The target is a work function of 3.90 eV, with a tolerance of 0.05 eV. The candidates are 17 films with (11-20) faces that contain silicon. The work function comes from PBEsol calculations in GPAW, one crystal at a time.

The table lists the mean nearest-neighbour distance of each candidate, taken from earlier calculations.

| candidate | crystal structure | film | mean nearest-neighbour distance (Å) |
|---|---|---|---|
| NbInSi2(11-20) | R3m | 3.4 Å | 2.56 |
| BaSi2(11-20) | CdI2 type | 10.1 Å | 2.72 |
| TiTaSi2(11-20) | P-6m2 | 8.7 Å | 2.56 |
| SiPbC2(11-20) | R3m | 5.1 Å | 1.86 |
| Si4GeC(11-20) | P3m1 | 5.4 Å | 2.13 |
| Ba3Y2Si10(11-20) | – | 10 Å, Y at the surface | 2.69 |
| CoNiSi4(11-20) | R-3m | 5.7 Å | 2.30 |
| ZrBeSi(11-20) | P6_3/mmc | 3.7 Å | 2.35 |
| GeSiC2(11-20) | R3m | 6.3 Å | 1.69 |
| Co2NiSiGe(11-20) | P3m1 | 5.7 Å | 2.30 |
| SiC(11-20) | P3m1 | 7.7 Å | 1.73 |
| CaSi2(11-20) | – | 8 Å, Ca at the surface | 2.62 |
| CaAlSi(11-20) | P-6m2 | 10.5 Å | 2.68 |
| CoNiSi3Ge(11-20) | R3m | 5.7 Å | 2.32 |
| TaSiC2(11-20) | R3m | 8.0 Å | 1.91 |
| Si2Ge5C(11-20) | P3m1 | 5.7 Å | 2.24 |
| NbSi2B(11-20) | R3m | 4.7 Å | 2.18 |

The choice is guided by earlier results for films with (11-20) faces that contain silicon. In these, a larger mean nearest-neighbour distance mostly comes with a smaller work function.

1. The first run is for NbInSi2(11-20). Its work function is 4.45 eV.
2. Too high. BaSi2(11-20) is chosen next for its larger mean nearest-neighbour distance of 2.72 Å. The result is 3.15 eV.
3. By a straight line through the last two results, the target lies at a mean nearest-neighbour distance of about 2.63 Å. Among those not yet calculated, CaSi2(11-20) is closest, with 2.62 Å. Its result is 3.87 eV.

That is close enough to 3.90 eV. This crystal is the one looked for.